The target is a lattice parameter a of 3.6658 Å for SrZrAl2O6 (P4/mmm), within 0.0020 Å. I varied the pressure and calculated each setting with PBEsol in the unnamed plane-wave code. The runs are limited to 0, 2, 4 and 6 GPa.

The first run, at 0 GPa, gives 3.6762 Å. The current value is too high. The relevant fact here is that pressure usually shortens the lattice parameters. Following it, the next setting is 2 GPa. That run gives 3.6649 Å. At 2 GPa I get 3.6649 Å, which is within tolerance. That ends the search after two runs.